This exercise looks for a band gap of 3.0 eV, within 0.1 eV, among 10 crystals that contain bismuth. Candidates are run one after the other with r2SCAN in the unnamed plane-wave code. Each candidate's mean atomic mass is already available. The table lists it.

```
candidate            mean atomic mass (u)
BiTe (P6_3/mmc)                       168
B2BiAs (P-4m2)                         76
Pb5Bi2Te2S6 (P-3m1)                   127
NaBi (P4/mmm)                         116
BiVO4 (I4_1/amd)                       54
Bi2Se3 (R-3m)                         131
Sr3BiN (Pm-3m)                         97
EuBi (zinc blende)                    180
RbBiF6 (R-3)                           51
LuBi (rock salt)                      192
```

For crystals that contain bismuth, earlier results link a higher mean atomic mass to a smaller band gap in most cases. The choice of candidates follows this rule. Starting with B2BiAs, we get 0.5 eV. The result falls short of the target. We pick a crystal with a lower mean atomic mass, RbBiF6 at 51 u, and obtain 3.9 eV. The last two results, joined by a straight line, point to a mean atomic mass near 58 u. Running BiVO4, whose mean atomic mass of 54 u is the nearest among those left, gives 2.9 eV. The result matches the target of 3.0 eV, so this is the crystal sought. The search ends after three runs.